Using CP2K with PBEsol, we calculate the mean nearest-neighbour distance of 12 crystals that contain tungsten one at a time, until one reaches 2.6993 Å within 0.0300 Å. The table below lists the mean atomic mass of each candidate, which is already known.

```json
[
  {"candidate": "AlRu2W (P4/mmm)", "mean atomic mass (u)": 103.24},
  {"candidate": "WSn3Pb3O12 (R3)", "mean atomic mass (u)": 71.24},
  {"candidate": "RuW (P4/nmm)", "mean atomic mass (u)": 142.45},
  {"candidate": "WSi2 (P6_222)", "mean atomic mass (u)": 80.00},
  {"candidate": "W6C5 (C2/m)", "mean atomic mass (u)": 105.74},
  {"candidate": "WMoO6 (P4/mmm)", "mean atomic mass (u)": 46.97},
  {"candidate": "WMoSi4 (C2/m)", "mean atomic mass (u)": 65.36},
  {"candidate": "TiAl6W (P4/mmm)", "mean atomic mass (u)": 49.20},
  {"candidate": "WSb2O6 (Aea2)", "mean atomic mass (u)": 58.15},
  {"candidate": "WSiO4 (I-4m2)", "mean atomic mass (u)": 45.99},
  {"candidate": "WB2 (P6_3/mmc)", "mean atomic mass (u)": 68.49},
  {"candidate": "TiTaW2 (P4mm)", "mean atomic mass (u)": 149.12}
]
```

Among crystals that contain tungsten, a higher mean atomic mass has mostly gone with a larger mean nearest-neighbour distance in earlier results, and the search uses this as a guide.

First up is WSiO4: 1.8232 Å.

With the result too low, we turn to RuW, which has a higher mean atomic mass (142.45 u). Result: 2.6973 Å.

With this result, the crystal that was looked for is found after two runs.